Runs with PBEsol in Quantum ESPRESSO were carried out on Y2PCl3 (P4/mmm) to find the share of Cl replaced by Br that gives a volume per atom of 27.6 Å³, within 0.1 Å³. The choice of setting is confined to 0, 33.3, 66.7 and 100 %, as runs cannot be performed anywhere else.

A first run was made at 0 %, giving 26.1 Å³.

As the value from the first run, made at the edge of the available settings, was too low, only settings on one side are left to be considered. The run with 66.7 % gives 27.6 Å³.

The result lies within the tolerance of the target, and no further runs are made. In total, two runs were required.